Which biaxial strain in the (001) plane gives Sr2ZrSnO6 (I4/m) a volume per atom of 13.50 Å³, to within 0.02 Å³? Runs with r2SCAN in VASP settle the question. You can run the calculation only at -0.75, 0, +0.75 and +1.5 %.

Run one uses 0 % and returns 13.65 Å³. The current value is too high. From physics we know that stretching a crystal usually gives it more volume, so −0.75 % is the sensible next choice. It yields 13.51 Å³. The value is within the tolerance, and the search ends after two runs.